Screening of films that contain sulfur for a target maximum atomic spin moment

The question was which of 14 films that contain sulfur would reach a maximum atomic spin moment of 1.0 μB, to within 0.2 μB. To answer it, the maximum atomic spin moment was calculated for one candidate after another with PBEsol, using VASP. Before the search, the mean nearest-neighbour distance of each candidate was collected from earlier calculations:

| candidate | crystal structure | film | mean nearest-neighbour distance (Å) |
|---|---|---|---|
| V3Mo3S2O10(010) | – | 10 Å, S at the surface | 1.9515 |
| RbSmS2(11-20) | R-3m | 6.2 Å | 2.8346 |
| Eu2TeS(110) | P4/mmm | 6.1 Å | 2.9055 |
| Ba2EuS3(001) | – | 9 Å, Ba at the surface | 2.8382 |
| MnCoS2(10-10) | P-3m1 | 5.7 Å | 2.2231 |
| MnS2(001) | Pa-3 | 10.9 Å | 2.2242 |
| CeBiS2O(100) | P4/nmm | 6.0 Å | 2.5347 |
| KGdS2(11-20) | R-3m | 4.0 Å | 2.7201 |
| Ti7Te2S5(11-20) | – | 11 Å, Te at the surface | 2.4689 |
| GdYS2(001) | – | 11 Å, Gd at the surface | 2.6961 |
| La2FeS2O2(010) | C2/m | 7.8 Å | 2.1944 |
| Ni3S2O(001) | – | 14 Å, O at the surface | 2.0890 |
| Ce2SO2(0001) | – | 12 Å, S at the surface | 2.4833 |
| NaPrS2(11-20) | R-3m | 6.1 Å | 2.7327 |

The choice was guided by earlier results for films that contain sulfur, in which a larger mean nearest-neighbour distance was mostly found together with a larger maximum atomic spin moment. The first candidate was Ba2EuS3(001), with a calculated maximum atomic spin moment of 6.5 μB. Since the result was above the target, I moved to a smaller mean nearest-neighbour distance and took La2FeS2O2(010) (2.1944 Å). This gave 3.3 μB. The value was too high. The next candidate therefore had a smaller mean nearest-neighbour distance: V3Mo3S2O10(010), with 1.9515 Å, which gave 0.7 μB. From a straight line through the last two results, the target corresponded to a mean nearest-neighbour distance of about 1.9795 Å. Among the candidates left, Ni3S2O(001) was nearest at 2.0890 Å. Its result was 1.1 μB. Ni3S2O(001) met the target with 1.1 μB, after four runs.